### Fermi velocity of TaC (rock salt) and the biaxial strain in the (110) plane required for a given value

Which biaxial strain in the (110) plane gives TaC (rock salt) a Fermi velocity of 9.296 ×10⁵ m/s, to a tolerance of 0.020 ×10⁵ m/s? Runs with PBEsol in the unnamed code settle the question. Runs can be performed only at 0, +0.75, +1.5 and +2.25 %.

At 0 %, the starting point, the result is 9.643 ×10⁵ m/s. At the extreme setting used first, the value was too high. This leaves only the settings on one side to be tried. The run at +1.5 % gives 9.395 ×10⁵ m/s. A linear estimate from the last two results places the target near +2.10 %. The closest setting that can be used is +2.25 %, which yields 9.283 ×10⁵ m/s. This falls within the tolerance of the target, so the search ends.